We seek the biaxial strain in the (0001) plane at which In2Se3 (P6_1) has a mean nearest-neighbour distance of 2.5937 Å, to within 0.0005 Å, and we use PBEsol in VASP to find it. The calculations cover only the settings -1, -0.5, 0, +0.5 and +1 %.

We begin at 0 % and obtain 2.5891 Å. So far the value is too low. Given that stretching a crystal usually moves its atoms apart, the search turns to +1 %, where the calculation yields 2.5940 Å. The result is close enough to the target of 2.5937 Å, so no further run is needed. An interpolation between the runs puts the exact value of 2.5937 Å near +0.939 %.